We want the biaxial strain in the (100) plane at which ZnAlInTe2S2 (C2) has a band gap of 1.362 eV, give or take 0.006 eV. The runs below use r2SCAN in VASP 6.6.1. Only the following settings are available for the runs: -1.6, -0.8, 0, +0.8 and +1.6 %.

The first run, at +1.6 %, gives 1.318 eV. The first run already used the setting at the end of the range, and the value came out too low. That leaves only the settings on one side to try, so the next run was +0.8 %. It gave 1.363 eV. That is within the tolerance, so the search stops here. Between the runs, 1.362 eV itself would be hit at around +0.818 %.